Search over the share of P replaced by Bi for GaP (zinc blende), target lattice parameter a 5.539 Å, tolerance 0.003 Å. Method SevenNet-0, program SevenNet. Only the following settings are open for runs: 0, 3.7, 6.25 and 12.5 %.

Initial setting 12.5 %. Result: 5.590 Å.

The starting setting was the end of the available range, and its value was too high. The search can move in one direction only. Next: 3.7 %, giving 5.530 Å.

The results at 3.7 % and 12.5 % enclose the target. At 6.25 %, in between, the value is 5.545 Å.

Search ended without a match. The results for 3.7 % and 6.25 %, which are neighbouring settings, lie on either side of 5.539 Å, both outside tolerance. 6.25 % is closest at 5.545 Å. Interpolated setting for the target: about 5.2 %.

For reference, the full sequence of runs is tabulated below.

| share replaced (%) | a (Å) |
|---|---|
| 12.5 | 5.590 |
| 3.7 | 5.530 |
| 6.25 | 5.545 |